# Screening crystals of space group R-3 for one particular density

Among 11 crystals of space group R-3, we look for a density of 11.691 g/cm³, within 0.200 g/cm³. Calculations with PBEsol in VASP handle one candidate at a time.

The mean atomic mass of each candidate is known in advance, as the table shows:

```
candidate	mean atomic mass (u)
CaCdC2O6	27
MgTiAl2O6	22
CaMgC2O6	18
La2MnZnO6	49
CaLu2FeO6	54
SrSnO3	51
Co6Ir	78
Na2NbBiO6	44
TiCrO3	30
LaYAl2O6	38
Al10CuW	43
```

The choice of candidates draws on a trend seen in crystals of space group R-3. There, a higher mean atomic mass mostly goes with a higher density.

The search opens with Al10CuW. Its density is 4.670 g/cm³. This is below the target. A candidate with a higher mean atomic mass should help, and Co6Ir has one, at 78 u. Its result is 11.826 g/cm³. That makes this crystal the answer. It took two runs to find it.